Setting the volume per atom of WMo2S6 (Cm) by adjusting the strain along [010] under uniaxial stress

Here the goal is a volume per atom of 17.709 Å³ for WMo2S6 (Cm), within 0.020 Å³, and the setting to vary is strain along [010] under uniaxial stress. All runs use MACE-MPA-0+D3(BJ) in MACE. Keep in mind that calculations could only be done for -1.5, -0.75, 0, +0.75 and +1.5 %.

I began at 0 % and got 17.627 Å³.

Here the physics helps: stretching a crystal usually gives it more volume. With the current value too low, the search moves to +0.75 %, giving 17.710 Å³.

That is within tolerance of the target, so the search stops here.